## Looking for the right density among crystals that contain hafnium

Which of 13 crystals that contain hafnium has a density of 7.8 g/cm³, within 0.2 g/cm³? To find out, we calculate the density with r2SCAN in GPAW, one candidate at a time. The table below gives the mean atomic mass, which is known for all candidates:

<table>
<tr><th>candidate</th><th>mean atomic mass (u)</th></tr>
<tr><td>HfTiMo2S8 (C2/m)</td><td>56.23</td></tr>
<tr><td>Hf2AlC (P6_3/mmc)</td><td>98.99</td></tr>
<tr><td>HfNbIr6 (Fm-3m)</td><td>178.09</td></tr>
<tr><td>Hf2ZnCdO6 (R3)</td><td>63.08</td></tr>
<tr><td>Hf2VC3 (P2_1/m)</td><td>73.99</td></tr>
<tr><td>ZrHf2O6 (Immm)</td><td>60.47</td></tr>
<tr><td>SrHf2SnO6 (Amm2)</td><td>65.93</td></tr>
<tr><td>HfTiV4H8 (I-4)</td><td>31.30</td></tr>
<tr><td>La2HfTiO7 (Imma)</td><td>56.02</td></tr>
<tr><td>HfTaNb2C4 (Cmmm)</td><td>74.16</td></tr>
<tr><td>HfMoC2 (R-3m)</td><td>74.62</td></tr>
<tr><td>HfTa2NbV2C4 (Pm)</td><td>78.32</td></tr>
<tr><td>Hf2ZnPd (Heusler)</td><td>132.19</td></tr>
</table>

Previous results give us a rule of thumb for crystals that contain hafnium. When their mean atomic mass is higher, their density is mostly higher too, and this guides the choice.

First up is HfNbIr6, and its density is 19.6 g/cm³. That is too high, so the next pick has a lower mean atomic mass: La2HfTiO7, at 56.02 u. It gives 6.8 g/cm³. Drawing a straight line through the last two points suggests a mean atomic mass of roughly 65.56 u. The nearest remaining candidate is SrHf2SnO6 (65.93 u), which gives 7.7 g/cm³. That settles it: this crystal is the one we were after.